The task is to find, among 8 films with (110) faces that contain oxygen, one whose ionisation energy is 3.824 eV within 0.200 eV. The ionisation energy comes from PBE calculations in CP2K 2026.2, run for one candidate at a time. All geometries come from an earlier relaxation with r2SCAN. The table lists the band gap for each candidate, as obtained in earlier calculations.

| candidate | crystal structure | film | band gap (eV) |
|---|---|---|---|
| LaSO(110) | Cmce | 5.4 Å | 2.051 |
| LuPO4(110) | I4_1/amd | 9.6 Å | 4.669 |
| SiGeO4(110) | I4_1md | 8.6 Å | 3.011 |
| Li2SiO3(110) | Cmc2_1 | 13.7 Å | 4.537 |
| Ba2YTaO6(110) | Fm-3m | 8.9 Å | 2.206 |
| Li2VO2F(110) | C2/m | 7.9 Å | 0.501 |
| SiO2(110) | I-42d | 7.1 Å | 4.063 |
| ZrHfO4(110) | I4_1/a | 7.1 Å | 3.655 |

Among films with (110) faces that contain oxygen, a larger band gap has mostly gone with a higher ionisation energy in earlier results, so the next candidate is chosen accordingly. The search begins with Ba2YTaO6(110), which gives 5.304 eV. To bring the value down, the next candidate has a smaller band gap: Li2VO2F(110) (0.501 eV). The result is 3.250 eV. The result is below the target, so I moved to a crystal with a larger band gap, namely LaSO(110) at 2.051 eV. It gives 3.836 eV. This is close enough to 3.824 eV, and the search ends here after three runs.